**Finding a crystal with a chosen density among crystals that contain oxygen**

The density should be 7.3 g/cm³, within 0.3 g/cm³. Candidates: 13 crystals that contain oxygen, calculated in turn with vdW-DF in SIESTA 5.4.2.

The mean atomic mass is already known for every candidate:

| candidate | structure | mean atomic mass (u) |
|---|---|---|
| CaTiO3 | cubic perovskite | 27 |
| Ti4C3O | Cmmm | 30 |
| ZnO | rock salt | 41 |
| HfPbO3 | cubic perovskite | 87 |
| Ta2O5 | Cmmm | 63 |
| SnSiO4 | C2 | 35 |
| LaTiO3 | I4/mcm | 47 |
| WO2 | rutile | 72 |
| SiO2 | P3_221 | 20 |
| Zr2HfTiO8 | Amm2 | 45 |
| LiV2O4 | spinel | 25 |
| NbAlO4 | P-4m2 | 31 |
| IrO2 | rutile | 75 |

Earlier results for crystals that contain oxygen show that those with a higher mean atomic mass mostly have a higher density. This guides the choice of the next candidate.

Starting with SnSiO4: 3.4 g/cm³. Too low. Ta2O5, whose mean atomic mass is 63 u, is higher in mean atomic mass and gives 7.3 g/cm³. The result is close enough to 7.3 g/cm³, and the search ends with this crystal.